The aim is to find the pressure that brings the mean nearest-neighbour distance of K2ZrZnO4 (F-43m) to 2.35 Å, within 0.01 Å. Each run is a PET-MAD-S 1.6 calculation in UPET. For reference, the available settings are 0, 1.5, 3 and 6 GPa, and no others.

Starting at 1.5 GPa, the calculation gives 2.33 Å. It is known that pressure usually brings the atoms closer together. With the current value too low, the next setting to try is 0 GPa, which yields 2.35 Å. The result meets the target within the tolerance, which ends the search after two runs.